Using UPET at the PET-OMat-S level, we search for the biaxial strain in the (010) plane at which the density of Na4ZrCO6 (C2) equals 2.774 g/cm³ within 0.004 g/cm³. Calculations could be carried out only at -1.5, 0, +1.5 and +3 %.

A first calculation is made at 0 %, giving 2.737 g/cm³. The value obtained so far is too low. Since stretching a crystal usually lowers its density, the next run used -1.5 %, which gave 2.772 g/cm³. This value lies within the tolerance, and the search therefore ends after two runs.